At which share of O replaced by N does the lattice parameter b of Ta2O5 (Cmmm) come to 13.081 Å, within 0.010 Å? This is answered with CHGNet 0.3.0 in the chgnet package. Runs are available only at 0, 5, 10 and 20 %.

The first run, at 20 %, gives 13.262 Å.

Too high a result at the end of the range leaves only one direction open. The first run gave such a result. The next run therefore uses 5 %. It yields 13.088 Å. This is within the tolerance. The search ends here.